### Finding a crystal with a set elastic constant C11 among crystals of two elements

Which of 12 crystals of two elements has an elastic constant C11 of 290.3 GPa, within 10.0 GPa? I calculate the elastic constant C11 one candidate at a time with PBE in the unnamed plane-wave code.

For each candidate, the mean nearest-neighbour distance is already known from earlier calculations:

```
candidate   structure  mean nearest-neighbour distance (Å)
FeNi3      Cu3Au type                                 2.51
FeRu        CsCl type                                 2.56
TiZn3      Cu3Au type                                 2.77
TlBr        rock salt                                 3.39
MoO3           P6/mmm                                 1.91
SiO2           P3_121                                 1.63
MnTe2           Fd-3m                                 2.69
RhRu3           P-6m2                                 2.65
In2Pt          I4/mcm                                 2.86
Fe4N            Pm-3m                                 2.05
YGa3       Cu3Au type                                 3.03
TaN          wurtzite                                 1.98
```

Guide for the choice: in earlier results for crystals of two elements, crystals with a larger mean nearest-neighbour distance have mostly had a lower elastic constant C11.

1. My first run is for TaN. The elastic constant C11 is 317.5 GPa.
2. Too high. I pick Fe4N, with a larger mean nearest-neighbour distance of 2.05 Å, and get 291.2 GPa.

This crystal fits the requirement. Search complete.